Calculations with PBEsol, performed in Quantum ESPRESSO, are used to determine the biaxial strain in its plane at which PtO2 (single layer) attains a film height of 1.893 Å, to within 0.007 Å. The set of settings at which calculations were possible is limited to -1.6, -0.8, 0, +0.8 and +1.6 %.

The starting point is 0 %, for which the calculation returns 1.860 Å. The result falls short of the target, but one run alone does not show which way to move. A second run at +0.8 % gives 1.828 Å. A straight line through the preceding two runs meets the target at approximately -0.82 %. Since -0.8 % is the nearest setting available, the calculation is made there, giving 1.893 Å. The target is thus reached within the tolerance, and the search ends here.